The question is which pressure brings the density of C4S3N5 (P-1) to 2.356 g/cm³, within 0.020 g/cm³. Calculations with rVV10 in the unnamed plane-wave code answer it. Runs are possible only at 0, 1, 2 and 4 GPa.

Run one is at 0 GPa. It gives 2.188 g/cm³. So far the result is too low. Since pressure raises the density, the next setting is 1 GPa. It gave 2.291 g/cm³.

A straight line through the last two results points to roughly 1.6 GPa. The next run uses 2 GPa, the nearest setting. It yields 2.370 g/cm³. This meets the target of 2.356 g/cm³ within the tolerance. The search stops after three runs.